The aim is to identify, among 11 crystals of three elements, one with an effective electron mass of 0.27 mₑ within 0.04 mₑ. The candidates are calculated one after the other with PBEsol+D3 in GPAW. The structures used here had previously been relaxed with PBE+D3(BJ). The table below lists the band gap of the candidates, as obtained in earlier calculations.

| candidate | structure | band gap (eV) |
|---|---|---|
| GaIn3S4 | P3m1 | 0.7 |
| As5P3O12 | P1 | 2.9 |
| InBiSe3 | P2_1/m | 0.3 |
| In2SeS | P-6m2 | 0.3 |
| MgSnO2 | P4mm | 1.4 |
| Al2SeS | P-6m2 | 1.2 |
| As4P3Br3 | Cm | 0.4 |
| Bi3As5O12 | P1 | 2.6 |
| ZnI2O6 | P3 | 2.8 |
| SbI3F8 | P-1 | 1.5 |
| Ga3SeS2 | C2/m | 1.1 |

Among crystals of three elements, earlier results indicate that the effective electron mass is mostly larger where the band gap is larger. The candidates are selected with this in mind.

The search begins with SbI3F8, and its effective electron mass is found to be 2.88 mₑ. A crystal with a smaller band gap is needed because the last value is too high. The choice falls on InBiSe3 (band gap 0.3 eV), which gives 0.17 mₑ. The value is too low. The next candidate is therefore As4P3Br3, whose band gap is larger, at 0.4 eV, and for which 0.27 mₑ is obtained. Since this value lies within the tolerance, the crystal is identified as the one that was sought, three runs having been made in all.